Among 13 crystals that contain hafnium, we seek one with an effective electron mass of 1.0 mₑ within 0.1 mₑ. The effective electron mass is calculated for one candidate at a time with PBEsol in GPAW. All calculations were performed on structures previously relaxed at the PBE level.

Previously calculated values of the band gap are available for all candidates and are reported in the table that follows.

```
candidate	structure	band gap (eV)
HfSi2SnO8	Cm	2.57
ZrHfSnO6	P3m1	2.41
BaSrHfTiO6	I-4	2.42
Mg2ZrHfO6	R3	4.69
Sr2HfSnO6	I4/m	3.78
BaSrHf2O6	I-42m	3.76
BaSrHfTiO6	Pmm2	2.47
HfTiSi8C10	Cm	0.94
ZrHf3O8	P-43m	4.12
MgHfTiPbO6	R3m	2.72
Hf4SiGeSn2O16	Pmmm	1.83
HfCu4S4	I-42m	1.38
HfSiGe2N4O2	P1	2.75
```

The choice of the next candidate is informed by earlier results for crystals that contain hafnium, in which the effective electron mass tends to be larger where the band gap is larger.

1. Calculation of the effective electron mass of BaSrHfTiO6 (I-4), the first candidate, gives 0.7 mₑ.
2. This result is too low, so a crystal with a larger band gap is chosen next: HfSiGe2N4O2, with a band gap of 2.75 eV. It gives 0.4 mₑ.
3. Contrary to the rule of thumb, HfSiGe2N4O2 moved the result away from the target. Evidently the band gap does not account for everything, and the search goes on. With the result too low, ZrHf3O8 is selected for its larger band gap (4.12 eV). Its calculated value is 1.0 mₑ.

This crystal is therefore the one sought, and the search ends after three runs.